## Screening crystals of space group Amm2 that contain nitrogen for one particular mean nearest-neighbour distance

Among 10 crystals of space group Amm2 that contain nitrogen, we look for a mean nearest-neighbour distance of 2.071 Å, within 0.020 Å. Calculations with r2SCAN in VASP handle one candidate at a time.

We already know the mean atomic mass of all candidates. Here it is:

| candidate | mean atomic mass (u) |
|---|---|
| Al4P3N | 26.86 |
| CsSN | 59.66 |
| Ru3CN2 | 57.21 |
| HfPN3 | 50.30 |
| Hf3Nb5N8 | 69.50 |
| Hf3Nb5C5N3 | 68.88 |
| TaW2MoN4 | 87.58 |
| TiPN3 | 24.17 |
| TaWMoN3 | 83.79 |
| ZrPN3 | 32.84 |

Past calculations on crystals of space group Amm2 that contain nitrogen point to a trend. A higher mean atomic mass mostly comes with a larger mean nearest-neighbour distance. This guides the choice of candidates.

1. We start with TiPN3. The calculation gives 1.694 Å.
2. The result is too low. The next pick is CsSN, with a higher mean atomic mass of 59.66 u. It returns 2.084 Å.

That result is close enough to the target of 2.071 Å. The search ends with this crystal.